I looked for a crystal among 14 crystals that contain oxygen with a maximum zone-centre phonon frequency without LO shift of 705 cm⁻¹, give or take 20 cm⁻¹. Each candidate was calculated in turn with SevenNet-l3i5 in SevenNet.

For each candidate, the mean nearest-neighbour distance from earlier calculations is as follows.

```
candidate,structure,mean nearest-neighbour distance (Å)
Si3GeO8,Pmmm,1.7958
HfNbO4,P2_1/c,2.0805
La2AlGaO6,I4/m,2.0434
SrZnTeO,Cmcm,2.3688
Sc2SiGeO7,Cm,1.7630
La2YAg3O6,C2/m,2.1508
Lu2CdSiO6,R-3,1.9458
HfO2,P4_2/nmc,2.0634
Al4GeO8,C2/m,1.8134
SiGePb2O8,I-4,1.8165
Ba3MgP2O,P4/mmm,2.5781
NaZnO4,P2/m,1.6876
Ti2SnPbO6,P4/mmm,2.1432
Ca2NbSnO6,P4/mmm,2.1997
```

I chose the next candidate using a trend from earlier results for crystals that contain oxygen: where the mean nearest-neighbour distance is larger, the maximum zone-centre phonon frequency without LO shift is mostly lower. The first candidate is SiGePb2O8, and its maximum zone-centre phonon frequency without LO shift comes out as 807 cm⁻¹. Above the target, so I went to a larger mean nearest-neighbour distance. Lu2CdSiO6 (1.9458 Å) gives 701 cm⁻¹. That is close enough to 705 cm⁻¹, so the search ends with this crystal.